### Finding the biaxial strain in its plane that gives Bi2Sb4Te6Se3 (single layer) a chosen minimum direct gap

The target is a minimum direct gap of 0.47 eV for Bi2Sb4Te6Se3 (single layer), within 0.02 eV. The setting to vary is the biaxial strain in its plane. Each run uses PBEsol in VASP. Before these calculations, the structures had been relaxed with PBE. The search is limited to the settings 0, +1, +2 and +4 %.

A run at 0 % comes first. It returns 0.91 eV.

An extreme setting was tried first. The value there is too high. Only one direction is left open. Setting +2 % is run next. It yields 0.69 eV.

A linear estimate puts the target at about +4.0 %. The closest setting we can use is +4 %. This yields 0.48 eV.

The result is close enough to 0.47 eV. No further run is needed.